# Which of the crystals of space group Fm-3m has the wanted density of states near the Fermi level

8 crystals of space group Fm-3m. Looking for a density of states near the Fermi level of 0.436 states/eV per atom (within 0.005 states/eV per atom). One calculation per candidate, PBE+D3 in CP2K.

Table of candidates with their known mean atomic mass:

```json
[
  {"candidate": "Li3Pb", "mean atomic mass (u)": 57.00},
  {"candidate": "Li3In", "mean atomic mass (u)": 33.91},
  {"candidate": "Li3Zn", "mean atomic mass (u)": 21.55},
  {"candidate": "Li3Ga", "mean atomic mass (u)": 22.64},
  {"candidate": "Li3Au", "mean atomic mass (u)": 54.45},
  {"candidate": "Li3Ag", "mean atomic mass (u)": 32.17},
  {"candidate": "Li3Mg", "mean atomic mass (u)": 11.28},
  {"candidate": "Li3Cd", "mean atomic mass (u)": 33.31}
]
```

Earlier results on crystals of space group Fm-3m: as the mean atomic mass rises, the density of states near the Fermi level mostly falls. A higher mean atomic mass usually means a lower density of states near the Fermi level. This guides which candidate to try.

Started with Li3Pb. Got 0.300 states/eV per atom. Too low a result points to a lower mean atomic mass, and Li3Ga, at 22.64 u, is calculated next, yielding 0.382 states/eV per atom. This is below the target, so a crystal with a lower mean atomic mass is next: Li3Mg, with 11.28 u. It gives 0.504 states/eV per atom. From the last two results, a straight line points to a mean atomic mass of about 17.61 u. Ran Li3Zn (21.55 u): 0.435 states/eV per atom. That matches the target of 0.436 states/eV per atom. This is the crystal we looked for.